The task is to find, among 10 crystals of space group Pm-3m, one with a longitudinal speed of sound of 2.8 km/s, give or take 0.2 km/s. Each candidate is calculated in turn with PBEsol in VASP.

The volume per atom of every candidate is known from previous calculations. Here they are.

```
candidate  volume per atom (Å³)
CuAg3Br4                  21.86
Hg3PbTe4                  28.73
Ba4Se3S                   34.31
SrCa3F8                   13.98
K4H3Br                    27.84
TaNb3B4                   11.94
Li4IBr3                   21.44
Zr4CN3                    12.03
Ca3SbCl3                  29.17
Lu3TlC                    21.00
```

Earlier results for crystals of space group Pm-3m show a pattern. Those with a larger volume per atom mostly have a lower longitudinal speed of sound. That helps steer the search.

The first calculation is for Lu3TlC. It yields 4.1 km/s. This is above the target. A candidate with a larger volume per atom should help, and Hg3PbTe4 has one, at 28.73 Å³. Its result is 2.8 km/s. Hg3PbTe4 meets the target with 2.8 km/s. That took two runs.